The search described below seeks the share of Li replaced by Mg at which LiAlO2 (P4_12_12) has a distance to the site's neighbours of 1.9638 Å, within 0.0020 Å, with every run done with PET-OMAD-S+D3(BJ) in UPET 0.3.1. Runs are available at 0, 6.25, 12.5 and 25 % and at no other settings, which means the setting in question can only be one of these.

The search begins at 12.5 %, where the result is 1.9808 Å.
As the result is too high and the direction of change is not yet known, the next run is placed at 0 %, which yields 1.9639 Å.
This lies within the tolerance, so the search ends here after two runs.